Tuning the transverse strain of TaV3O8 (Amm2) by strain along [010] under uniaxial stress

For TaV3O8 (Amm2), the strain along [010] under uniaxial stress is sought that gives a transverse strain of 0.437 %, with a tolerance of 0.040 %. All runs use PBEsol in VASP. The available settings are limited to -1, -0.5, +0.5 and +1 %, and each run uses one of these.

Starting at -0.5 %, the calculation yields 0.216 %. At this stage the result is too low, and a crystal that is stretched in one direction usually shrinks across it. Setting -1 % is therefore run next. It gives 0.432 %. The result agrees with the target of 0.437 % to within the tolerance, so the search is complete after two runs.